Using VASP with PBEsol, we search for the pressure that brings the density of WSiC2 (P3m1) to 8.750 g/cm³ within 0.030 g/cm³. Calculations are available only at 0, 4, 8 and 16 GPa.

The first run, at 16 GPa, gives 9.082 g/cm³. Because pressure raises the density, a value that is too high points to 4 GPa. It gives 8.698 g/cm³. Bracketed by 4 GPa and 16 GPa, the target calls for a run at 8 GPa, which yields 8.831 g/cm³. No setting meets the target of 8.750 g/cm³. It lies between the results for the neighbours 4 GPa and 8 GPa, both outside tolerance. 4 GPa comes closest, at 8.698 g/cm³, and a straight line between the two gives about 5.6 GPa.

Runs are summarized below in the sequence in which they were carried out.

```
pressure (GPa)  density (g/cm³)
16                        9.082
4                         8.698
8                         8.831
```